The task is to find which of 8 crystals that contain cadmium has a formation energy of −0.7195 eV/atom, within 0.0400 eV/atom. The formation energy is calculated one candidate at a time with SevenNet-0 in SevenNet 0.13.0.

For each candidate, the mean atomic mass is already known, as listed below.

| candidate | structure | mean atomic mass (u) |
|---|---|---|
| RbCdBr3 | P6_3/mmc | 88 |
| AlGaCdSe4 | I-4 | 75 |
| ZnGa4CdO8 | F-43m | 42 |
| MnCdSe2 | P3m1 | 81 |
| Zn5CdO6 | R3 | 45 |
| Cd2SeS | Cc | 84 |
| MgIn2Cd2SiO8 | Cm | 45 |
| MgCdSeS | P3m1 | 62 |

The choice is guided by earlier results for crystals that contain cadmium: in those, a higher mean atomic mass mostly came with a higher formation energy.

Starting with Cd2SeS, the calculated formation energy is −0.6316 eV/atom.

That is too high, so the next candidate should have a lower mean atomic mass: MnCdSe2, with a mean atomic mass of 81 u. It gives −0.5129 eV/atom.

The rule of thumb did not hold for MnCdSe2, whose value moved away from the target. The mean atomic mass is only part of the picture, and the search goes on. To lower the value, a candidate with a lower mean atomic mass was selected. AlGaCdSe4, with 75 u, gave −0.7292 eV/atom.

That is close enough to −0.7195 eV/atom, so the search stops with this crystal.